Choice of share of Sc replaced by In for a required bulk modulus in ScN (rock salt)

Task: find the share of Sc replaced by In at which the bulk modulus of ScN (rock salt) reaches 204.8 GPa, within 2.0 GPa. Calculations use PBEsol in the unnamed code. Results can be obtained only for 0, 25, 50, 75 and 100 %.

Start at 50 %. Result: 194.2 GPa. Below target. We try 25 % to learn which way to move. It gives 203.7 GPa. This is within the tolerance. The search ends after two runs.